The density of states near the Fermi level of NiRu (R-3m) depends on the biaxial strain in the (0001) plane. Using WC in SIESTA, we search for the setting that brings it to 1.445 states/eV per atom, within 0.006 states/eV per atom. Structural relaxation was carried out beforehand, with PBE. Only the settings -1, 0, +1 and +2 % can be used in the calculations.

We begin at 0 % and obtain 1.401 states/eV per atom. The value is below the target, and one run alone does not indicate the direction of change. A second run at +1 % gives 1.428 states/eV per atom. A linear estimate from the last two runs places the target near +1.6 %. We therefore run at +2 %, the closest setting available, and obtain 1.456 states/eV per atom. The settings +1 % and +2 % are neighbours, and the target of 1.445 states/eV per atom lies between their results, but neither result is within the tolerance. The closer of the two is +2 %, with 1.456 states/eV per atom. A straight line between the two results reaches the target at about +1.6 %.